At which strain along [001] under uniaxial stress does LiZnP (half-Heusler) have a band gap of 1.033 eV, within 0.008 eV? To find out, we run LDA calculations in ABINIT 10.8.3 at several settings. Here the available settings are -1.5, -1, -0.5 and 0 %, and results exist for no others.

The first run, at 0 %, gives 1.087 eV. We started at one end of the available settings, and the value there is too high. Only the settings on the opposite side can help, so the next run uses -0.5 % and yields 1.033 eV. This meets the target of 1.033 eV within the tolerance, which ends the search.